**Biaxial strain in its plane as a handle on the minimum direct gap of WMoTe4 (single layer)**

At which biaxial strain in its plane does the minimum direct gap of WMoTe4 (single layer) come to 1.07 eV, within 0.01 eV? Calculations with PBE in GPAW answer this. For this exercise, the available settings are limited to -1.6, -0.8, 0, +0.8 and +1.6 %.

The search begins at +1.6 %, which gives 0.95 eV. Since the starting setting was an extreme one and its result came out too low, the search can only move in one direction. Trying 0 % gives 1.07 eV. With this, the result is within the tolerance and we stop after two runs.